The task is to find the biaxial strain in the (001) plane that brings the density of FeNi2Pt3 (P2/m) to 16.168 g/cm³ within 0.040 g/cm³. To this end, calculations were performed with PET-OMat-S in UPET. The runs are restricted to -1.6, -0.8, 0, +0.8 and +1.6 %, and no other settings are available.

The initial run was made at 0 % and produced 15.871 g/cm³. The value obtained so far is too low. Since stretching a crystal usually lowers its density, the next run was made at -0.8 %, which gives 16.020 g/cm³. On a straight-line estimate through the last two results, the target lies at about -1.59 %. The next run was therefore made at -1.6 %, the nearest possible setting, and gave 16.168 g/cm³. This lies within the tolerance of the target, and the search is concluded after three runs.